To find which of 10 crystals of space group Cm that contain phosphorus has a formation energy within 0.0100 eV/atom of −0.4069 eV/atom, I calculated the candidates in turn with PBEsol, using Quantum ESPRESSO. These are the candidates, each with its known mean atomic mass:

```
candidate       mean atomic mass (u)
In5As3P2                        86.1
AlGa3PN3                        38.6
Ga5BP3N3                        41.2
B2PN                            16.7
Al3Ga3As4P2                     54.3
AlGa4InAs5P                     68.9
Al3In3P2N4                      45.3
AlGaIn2P4                       56.3
Al5In3Sb2As2P4                  62.3
Al7AsP6                         32.1
```

From what we already know about crystals of space group Cm that contain phosphorus, a higher formation energy usually comes with a higher mean atomic mass. That guided the next pick.

First up was In5As3P2, at −0.1986 eV/atom. That was too high. I tried Al3Ga3As4P2 next, with a mean atomic mass of 54.3 u, which is lower, and found −0.4061 eV/atom. That makes this the crystal I was after, matching −0.4069 eV/atom closely enough.